Which strain along [001] under uniaxial stress gives ZnCd4Se5 (I-4m2) a mean nearest-neighbour distance of 2.581 Å, within 0.001 Å? Runs with Stillinger-Weber in LAMMPS are used to find it. Runs are available only at -0.8, 0, +0.8 and +1.6 %.

Starting at 0 %, the calculation gives 2.575 Å.

The last result was too low. The next setting was chosen on the side indicated by a known effect. That effect is that stretching a crystal usually moves its atoms apart. With +1.6 %, the value is 2.581 Å.

This is within the tolerance of the target, so the search stops.